Find the strain along [0001] under uniaxial stress that brings the mean nearest-neighbour distance of CoPd (R-3m) to 2.6458 Å within 0.0020 Å. Calculations use PET-OMat-S in UPET. The available settings are -1, 0, +1 and +2 %. Runs cannot be performed anywhere else.

Run 1 at −1 %: 2.6314 Å. The value so far is too low. Since stretching a crystal usually moves its atoms apart, the next setting to try is 0 %, which gives 2.6466 Å. The result agrees with the target of 2.6458 Å within the tolerance, so no further runs are needed. Interpolation between the runs puts the exact value of 2.6458 Å at about −0.05 %.